# Minimum direct gap of SiGe2SnO8 (Pmmm) as a function of biaxial strain in the (001) plane

The minimum direct gap of SiGe2SnO8 (Pmmm) depends on the biaxial strain in the (001) plane. The setting at which it reaches 2.854 eV, within 0.040 eV, is located here by calculations with mBJ in VASP. Structural relaxation preceded these calculations and was carried out with PBE. The available settings are restricted to -1.5, -0.75, 0, +0.75 and +1.5 %, and no intermediate values can be computed.

The first run, at +1.5 %, gives 2.674 eV. A value that is too low at the extreme setting used first confines the search to one side. Accordingly, the next run is made at 0 % and gives 3.057 eV. A straight line through the last two runs reaches the target at about +0.80 %. The nearest available setting is +0.75 %, which gives 2.865 eV. It agrees with the target of 2.854 eV within the tolerance, which concludes the search.